The task in this entry is to find the strain along [100] under uniaxial stress at which the density of Si2GeN4 (Imma) comes to 4.79 g/cm³, with a tolerance of 0.01 g/cm³. I use CHGNet 0.3.0 in the chgnet package. I can only run calculations at the following settings: -1.2, 0, +1.2 and +2.4 %.

At 0 % the result is 4.82 g/cm³. I next try +1.2 %, because the current value is too high and stretching a crystal usually lowers its density. The run gives 4.79 g/cm³. This is within the tolerance, so I stop here.